Target: a maximum gap near the Fermi level of 1.02 eV within 0.02 eV for MoS2 (R3m). Variable: share of S replaced by As. Calculations: r2SCAN+D3(BJ), VASP. Only the settings 0, 3.12, 5.56 and 12.5 % are available for calculation.

Starting at 5.56 %: 0.76 eV. The value is too low. One run does not give the direction, so a second run follows at 12.5 %: 0.54 eV. Wrong direction. Next run on the other side, at 3.12 %: 0.87 eV. The step helped but fell short. Going further, to 0 %, gives 1.01 eV. This is within the tolerance, and the search ends.

The runs, in order of execution:

| share replaced (%) | max. gap near the Fermi level (eV) |
|---|---|
| 5.56 | 0.76 |
| 12.5 | 0.54 |
| 3.12 | 0.87 |
| 0 | 1.01 |